### Sc5InN6 (C2/m): finding the share of Sc replaced by Al that gives the wanted band gap

At which share of Sc replaced by Al does the band gap of Sc5InN6 (C2/m) reach 2.817 eV, within 0.060 eV? I answered this with r2SCAN calculations in GPAW. I have 0, 40, 60, 80 and 100 % to choose from when setting up runs, and nothing in between.

I began with 60 % and got 2.651 eV. That is too low, and one run does not show which way to go, so I tried 40 %. It gives 1.649 eV. Wrong direction. Next is 80 %, on the other side, giving 2.936 eV. The search ends without a match. The target of 2.817 eV lies between the results for 60 % and 80 %, which are neighbouring settings, but neither is within the tolerance. The closest is 80 %, with 2.936 eV. A straight line between the two results reaches the target at about 72 %.